**Exercise: searching crystals of four elements for a wanted mean nearest-neighbour distance**

We have 14 crystals of four elements. We look for one with a mean nearest-neighbour distance of 2.5964 Å, within 0.0400 Å. Each candidate is calculated separately with PBEsol, using VASP.

We start from the mean atomic mass, which is known for all candidates:

```
candidate    structure  mean atomic mass (u)
Al2In2SbAs3       Pmm2                 78.77
ZnCdSnO4          Pmma                 51.50
CaTiSb2S6           R3                 52.38
TiTa2Mo2C5      I4/mmm                 66.17
SnPb5Se3S3          Cm                123.98
TiTaNb2Re4        P2/m                144.93
Fe8Co4Ni3Pd       Pmm2                 60.31
Ba2TlPCl2        P-6m2                 96.82
Ta3Nb3GaPt         R-3                135.80
Hg3PbTe3Se      P4/mmm                158.84
ScAl2B5P8           Cm                 25.05
Ce2YScO6          P3m1                 51.01
NiCu7Ag2Pt2       Pmmm                 92.45
CrGeTeSe           R3m                 82.80
```

Among crystals of four elements, a higher mean atomic mass mostly goes with a larger mean nearest-neighbour distance. This is known from earlier results, and it guides our choice.

The search begins with Ce2YScO6, which gives 2.2300 Å. The result lies below the target. So we turn to NiCu7Ag2Pt2, which has a higher mean atomic mass of 92.45 u. Its value is 2.5601 Å. This crystal meets the target of 2.5964 Å. We stop after two runs.